## Band gap across crystals of space group Cm: search for a target value

I wanted to find which of 14 crystals of space group Cm has a band gap of 0.88 eV, within 0.05 eV, calculating the band gap for one candidate at a time with PBE in CP2K. Earlier calculations provide the mean nearest-neighbour distance for all candidates. I list them here.

| candidate | mean nearest-neighbour distance (Å) |
|---|---|
| Cd4Te3Se | 2.784 |
| SiGe2SnS5 | 2.361 |
| TaNbP2 | 2.541 |
| Zn6CdHgSe8 | 2.514 |
| YSc3AlN5 | 2.177 |
| Si5Ge6Sn | 2.441 |
| AlGaS3 | 2.317 |
| Ru3Te5Se | 2.615 |
| SiGe3Sn2 | 2.516 |
| Al5GaSbP5 | 2.407 |
| AlGa3AsP3 | 2.401 |
| Si7Sn2C3 | 2.053 |
| Al3GaIn2N6 | 1.961 |
| Sr2Sn2As3Cl3 | 2.804 |

Earlier results for crystals of space group Cm link the two properties: a larger mean nearest-neighbour distance mostly means a smaller band gap. I pick the candidate accordingly.

I began with Sr2Sn2As3Cl3, whose band gap I calculated as 0.00 eV. To bring the value up, I picked AlGa3AsP3, with a smaller mean nearest-neighbour distance (2.401 Å), and got 1.31 eV. A straight line through the last two results puts the target at a mean nearest-neighbour distance of about 2.533 Å. Of the remaining candidates, TaNbP2 comes nearest (2.541 Å), and it gave 0.00 eV. By a linear estimate from the last two results, the target corresponds to a mean nearest-neighbour distance near 2.447 Å. The closest candidate left is Si5Ge6Sn, at 2.441 Å. It gave 0.29 eV. Since the value falls short of the target, I took Al5GaSbP5, whose mean nearest-neighbour distance is smaller at 2.407 Å. The result was 0.85 eV. This is the crystal the search was meant to find, and no further candidates need checking.